Choosing among crystals of space group Pmm2 to match a set Debye temperature

This page records a search among 12 crystals of space group Pmm2 for a Debye temperature of 458.15 K, with a tolerance of 20.00 K. Each candidate is calculated in turn with PET-MAD-S 1.6 in UPET. The mean nearest-neighbour distance of each candidate is already known from earlier calculations and is listed below.

| candidate | mean nearest-neighbour distance (Å) |
|---|---|
| MgCdSeS | 2.5143 |
| AlGaAsN | 2.0955 |
| Al3InSb2AsP | 2.5134 |
| AlGaBiSb | 2.6984 |
| AlBSbAs | 2.2831 |
| Al5InP6 | 2.3820 |
| Al5GaSb5As | 2.6057 |
| ZnGeSbP | 2.4401 |
| TiWC2 | 2.1774 |
| Mg3Zn5Te8 | 2.6766 |
| TaNb3N4 | 2.2212 |
| Hg4SeS3 | 2.5824 |

For crystals of space group Pmm2, previous results suggest that the Debye temperature is usually lower when the mean nearest-neighbour distance is larger. This steers the search.

The search begins with Mg3Zn5Te8, giving 206.76 K. Too low, then, so we look for a smaller mean nearest-neighbour distance and pick Al5InP6 (2.3820 Å). The result is 469.48 K. That matches the target of 458.15 K, and the search stops after two runs.